The task is to find, among 9 crystals of two elements, one with a band gap within 0.100 eV of 1.519 eV. Each candidate requires a separate PBE+D3 calculation in GPAW. The table lists the mean nearest-neighbour distance of each candidate as obtained in earlier calculations.

<table>
<tr><th>candidate</th><th>structure</th><th>mean nearest-neighbour distance (Å)</th></tr>
<tr><td>CdSe</td><td>rock salt</td><td>2.83</td></tr>
<tr><td>BN</td><td>zinc blende</td><td>1.57</td></tr>
<tr><td>SnO2</td><td>I4_1/amd</td><td>2.07</td></tr>
<tr><td>LiHg</td><td>CsCl type</td><td>2.84</td></tr>
<tr><td>LuHg</td><td>CsCl type</td><td>3.13</td></tr>
<tr><td>BaSi</td><td>Cmcm</td><td>2.93</td></tr>
<tr><td>SnS2</td><td>CdI2 type</td><td>2.59</td></tr>
<tr><td>CdS</td><td>NiAs type</td><td>2.73</td></tr>
<tr><td>MgO</td><td>zinc blende</td><td>1.99</td></tr>
</table>

Rule from earlier results, limited to crystals of two elements: a larger mean nearest-neighbour distance mostly goes with a smaller band gap. This rule guides the choice.

Calculation begins with MgO, which gives 3.582 eV. The value is above the target, which calls for a larger mean nearest-neighbour distance. SnS2, at 2.59 Å, gives 1.369 eV. The value is below the target, which calls for a smaller mean nearest-neighbour distance. SnO2, at 2.07 Å, gives 1.531 eV. The tolerance is met, and this crystal is the one looked for. The search took three runs.